Selecting from crystals of space group P-4m2 by shear modulus

Out of 10 crystals of space group P-4m2, one with a shear modulus of 34.2 GPa is sought, within 1.0 GPa. Each candidate is calculated in turn with r2SCAN in GPAW 26.7.0.

Known values of the mean nearest-neighbour distance, from earlier calculations, are listed for each candidate below.

```
candidate    mean nearest-neighbour distance (Å)
Si2GeSn                                    2.477
CsKMgTe2                                   3.207
MnBeSe2                                    2.341
ZnCdSe2                                    2.511
TlCuTe2                                    2.663
Al3CuAs2Te2                                2.508
Ge3C                                       2.168
GaAlSb2                                    2.662
Al4As3P                                    2.432
HgCdSe2                                    2.661
```

The search relies on a trend seen in earlier results for crystals of space group P-4m2. Those with a larger mean nearest-neighbour distance mostly have a lower shear modulus. The first candidate is TlCuTe2. Its shear modulus comes out as 17.3 GPa. Too low. The search moves to a smaller mean nearest-neighbour distance and takes Al4As3P (2.432 Å). Its result is 46.4 GPa. Joining the last two results by a straight line suggests a mean nearest-neighbour distance of about 2.529 Å. ZnCdSe2, at 2.511 Å, is the nearest remaining candidate and gives 21.2 GPa. A straight line through the last two results reaches the target at a mean nearest-neighbour distance near 2.470 Å. Next is Si2GeSn, closest at 2.477 Å, which gives 50.5 GPa. Since the value is too high, Al3CuAs2Te2 is chosen next for its larger mean nearest-neighbour distance, 2.508 Å. It gives 34.3 GPa. This crystal is the one that was looked for, and the search ends after five runs.